Calculations with PET-OMAD-S in UPET are used to find, among 10 crystals that contain calcium, one whose elastic constant C13 is 40 GPa within 1 GPa. Candidates are taken one at a time. Earlier calculations provide the mean nearest-neighbour distance of every candidate, as listed in the following table.

```
candidate      structure  mean nearest-neighbour distance (Å)
CaNi2Si2          I4/mmm                               2.4361
Ca3Zn2CdSe3S3       P31m                               2.4760
CaGaGeH             P3m1                               2.0803
CaBe2As2           P-3m1                               2.4346
Ca2MgTe3           P-3m1                               3.0522
CaMg14Ta           P-6m2                               3.0551
Ca2MgSe3           P-3m1                               2.8387
CaLi10Cd          P6/mmm                               2.8970
Ca2MgS3            P-3m1                               2.7172
NaCaP              P-62m                               2.8831
```

For crystals that contain calcium, previous results indicate that the mean nearest-neighbour distance and the elastic constant C13 tend to move in opposite directions, a larger mean nearest-neighbour distance mostly accompanying a lower elastic constant C13. The next candidate is chosen with this in mind.

First, CaMg14Ta is calculated, giving an elastic constant C13 of 16 GPa. This is too low, so the next candidate has a smaller mean nearest-neighbour distance: Ca2MgS3, with 2.7172 Å. It gives 40 GPa. The crystal sought has therefore been found, after two runs.